Which of 10 crystals of two elements has a maximum zone-centre phonon frequency without LO shift of 382.36 cm⁻¹, within 6.00 cm⁻¹? The maximum zone-centre phonon frequency without LO shift is calculated with PET-MAD-S 1.6 in UPET 0.3.1, one candidate at a time.

Earlier calculations give the volume per atom of each candidate, as listed below.

```
candidate  structure  volume per atom (Å³)
Ta2I            C2/m                 21.43
Al3Mo2        I4/mmm                 15.38
Ta4Cu3        P6/mmm                 15.18
Th3Al2        P4/mbm                 27.67
AuSn       NiAs type                 22.96
MgSc       CsCl type                 23.35
NiSi           P2_13                 11.17
SnP             I4mm                 22.37
Ta3Au          Pm-3n                 17.69
OsAs2           Pnnm                 17.23
```

Earlier results for crystals of two elements link volume per atom and maximum zone-centre phonon frequency without LO shift: where the volume per atom is larger, the maximum zone-centre phonon frequency without LO shift is mostly lower. This rule guides the search. The first calculation, for Ta3Au, gives 235.95 cm⁻¹. The result is too low. Next is NiSi, whose volume per atom is smaller at 11.17 Å³, and it gives 383.63 cm⁻¹. Its result matches the target of 382.36 cm⁻¹ within the tolerance, and the search stops after two runs.